From a set of 11 crystals of space group C2, a crystal with a band gap of 2.413 eV is sought, with a tolerance of 0.100 eV. The band gap is computed for one candidate at a time using HSE06 in VASP.

The table below lists the previously calculated volume per atom for each of the candidates.

```
candidate      volume per atom (Å³)
Zr2HfTiS6O2                   22.16
AlGa3In6P10                   23.43
In2Cu2Te3S                    27.96
TaNb3Ga4O16                   10.58
Al3GaAg4S8                    21.44
Mg3BeGe4P8                    20.82
Al8Ga2Sb5AsP4                 24.78
Al3GaIn6P10                   23.44
Ga2Cu2TeS3                    20.88
LaYSi2O7                      13.72
BeAg2SiS4                     19.61
```

The selection of candidates is guided by earlier results for crystals of space group C2, in which a larger volume per atom mostly goes with a smaller band gap.

For TaNb3Ga4O16, the first crystal considered, the calculation gives 4.817 eV.

As the result is too high, a candidate with a larger volume per atom is taken next. For BeAg2SiS4 (19.61 Å³), the calculation gives 2.368 eV.

This crystal meets the criterion, and no further candidates need to be examined.